## Finding the biaxial strain in the (001) plane that gives ZrTiN2 (P4/mmm) a prescribed density

For ZrTiN2 (P4/mmm), the density depends on the biaxial strain in the (001) plane. The aim is to find the setting that gives 6.562 g/cm³ within a tolerance of 0.010 g/cm³, and PBEsol calculations in VASP 6.6.1 are used for this. The settings at which a calculation may be performed are restricted to -2.4, -1.6, -0.8 and 0 %.

First, the calculation is carried out at 0 %. The result is 6.479 g/cm³. It is known that stretching a crystal usually lowers its density. With the current value too low, the setting is therefore moved to −1.6 %, and 6.653 g/cm³ is obtained.

A straight-line estimate from the last two runs gives approximately −0.76 %. The nearest possible setting, −0.8 %, is taken, and a value of 6.565 g/cm³ results. This is within the tolerance, and the search is ended.